The aim is to find the biaxial strain in the (010) plane that gives WMo3Te8 (Imm2) a volume per atom of 27.079 Å³, to within 0.040 Å³. We run calculations with rev-vdW-DF2 in CP2K 2026.2 to find it. Only the following settings are possible for the runs: -0.75, 0, +0.75 and +1.5 %.

The first result, at 0 %, is 26.514 Å³. The value so far is too low. We know that stretching a crystal usually gives it more volume. So the next run used +1.5 %. It gave 27.105 Å³. This is within the tolerance of the target, so the search ends.